### Strain along [100] under uniaxial stress as a control parameter for the maximum zone-centre phonon frequency without LO shift of SiO2 (rutile)

The question is at which strain along [100] under uniaxial stress the maximum zone-centre phonon frequency without LO shift of SiO2 (rutile) reaches 895.3 cm⁻¹, within 0.7 cm⁻¹. We answer it with PBE calculations in Quantum ESPRESSO. The runs can only be carried out at the following settings: -0.75, 0, +0.75 and +1.5 %.

At 0 %, the first calculation gives 905.0 cm⁻¹.

The value is above the target. A single run does not show the direction, so we try +0.75 % next and obtain 900.5 cm⁻¹.

A straight line through the last two runs reaches the target at about +1.62 %. The nearest available setting is +1.5 %, which gives 895.5 cm⁻¹.

With this, the target of 895.3 cm⁻¹ is met within the tolerance, and the search stops.